The question is this. At what share of Sn replaced by Pb does the mean nearest-neighbour distance of CsSnI3 (cubic perovskite) reach 3.3746 Å, within 0.0030 Å? We answer it with PET-MAD-S 1.6 calculations in UPET. We can only run the calculations at 0, 25, 50, 75 and 100 %.

We start at 50 %. The result is 3.3909 Å.

The value is above the target. To find out which way to move, we add a run at 25 %. This gives 3.3766 Å.

This is within the tolerance, so the search ends.